# Memo: shear modulus requirement and candidate selection among crystals with the zinc-blende structure

This memo reports a search among 15 crystals with the zinc-blende structure for one with a shear modulus of 35 GPa, to within 5 GPa. Candidates are calculated one after another with PET-OMat-S using UPET. For each candidate, the mean nearest-neighbour distance is already known from earlier calculations:

| candidate | mean nearest-neighbour distance (Å) |
|---|---|
| ZnSe | 2.4854 |
| CaTe | 3.0805 |
| GaBi | 2.8025 |
| NiN | 1.8692 |
| BeSe | 2.2428 |
| ZnO | 2.0042 |
| ZnS | 2.3588 |
| SnPb | 2.9670 |
| ZnTe | 2.6772 |
| InSb | 2.8726 |
| ScN | 2.1199 |
| HgS | 2.5974 |
| SiC | 1.8949 |
| HgSe | 2.7153 |
| GeC | 1.9932 |

For crystals with the zinc-blende structure, earlier results link a larger mean nearest-neighbour distance to a lower shear modulus in most cases. The choice of candidates follows that trend.

The first candidate is HgSe, and its shear modulus comes out as 15 GPa. Too low. Moving to a smaller mean nearest-neighbour distance, the next candidate is ZnSe (2.4854 Å), which gives 28 GPa. Linear estimate from the last two results: a mean nearest-neighbour distance of about 2.3616 Å. The closest candidate left is ZnS, at 2.3588 Å, which yields 34 GPa. Target of 35 GPa met. This crystal is the one the search was after.